The aim is a lattice parameter c of 5.1419 Å for MgZnO2 (P3m1), within 0.0200 Å, and the pressure needed for it is determined by calculation (r2SCAN, the unnamed code). For this question, results can be obtained at 0, 5, 10 and 15 GPa only.

A first run was made at 5 GPa, giving 5.0482 Å. Because pressure usually shortens the lattice parameters, a value that is too low indicates on which side the next setting should lie. The run is therefore made with 0 GPa. It gives 5.1282 Å. The tolerance is met, so the search is ended here.